Which of 15 crystals of space group C222 has a minimum optical phonon frequency of 31.8 cm⁻¹, within 4.0 cm⁻¹? Candidates are calculated one by one with MACE-MPA-0 in MACE.

Below, the bulk modulus of each candidate, taken from earlier calculations.

| candidate | bulk modulus (GPa) |
|---|---|
| HfNbGe2O8 | 135 |
| NiAuSn8 | 54 |
| Ta2MoSi6 | 264 |
| In8AgAu | 40 |
| Ti2WGe6 | 154 |
| Al8NiRhIr2 | 71 |
| Ta2WSi6 | 277 |
| Ti2NbSi4Ge2 | 174 |
| AgAuBi8 | 50 |
| Zr2HfSiO8 | 177 |
| CoCuSn8 | 56 |
| Ti2TaSi4Ge2 | 176 |
| HfNb2O6 | 50 |
| Al8Cu2PtRu | 139 |
| Ti2VSi4Ge2 | 157 |

The choice rests on earlier results for crystals of space group C222. There, the minimum optical phonon frequency is mostly higher where the bulk modulus is higher.

HfNb2O6 comes first, with a minimum optical phonon frequency of 51.1 cm⁻¹.

Above target, so In8AgAu is chosen for its lower bulk modulus of 40 GPa. It yields 29.2 cm⁻¹.

With this result, the crystal sought is identified.